At what share of Ti replaced by Hf does TiO2 (P4_2/mnm) arrive at a density of 5.6 g/cm³, give or take 0.2 g/cm³? The search below answers this with MACE-MPA-0 calculations in MACE 0.3.16. Runs are available at 0, 25, 50, 75 and 100 % and at no other settings.

To begin with, a run at 75 % gives 8.1 g/cm³.

Since the value is too high and the direction is not yet known, a second run is made at 100 %. It yields 9.1 g/cm³.

The last step went the wrong way, so the next run is made on the other side, at 50 %. It gives 6.9 g/cm³.

A linear estimate from the last two runs points to roughly 20 %, so the next run uses the nearest available setting, 25 %, and yields 5.6 g/cm³.

This result is close enough to the target of 5.6 g/cm³, and the search stops.